## Finding the share of W replaced by Au that gives W (bcc) the wanted volume per atom

Using r2SCAN in VASP, we look for the share of W replaced by Au at which the volume per atom of W (bcc) equals 16.598 Å³ to within 0.080 Å³. Keep in mind that calculations are available only at 0, 25, 50, 75 and 100 %, so the answer has to be one of these settings.

A first run at 100 % gives 17.644 Å³. Result of the first run, at an extreme setting: too high. Settings on one side are therefore excluded, and 75 % is run next. It gives 16.964 Å³. The linear estimate through the last two runs is about 62 %. At 50 %, the nearest setting available, the result is 16.596 Å³. This meets the target of 16.598 Å³ within the tolerance, so no further runs are needed.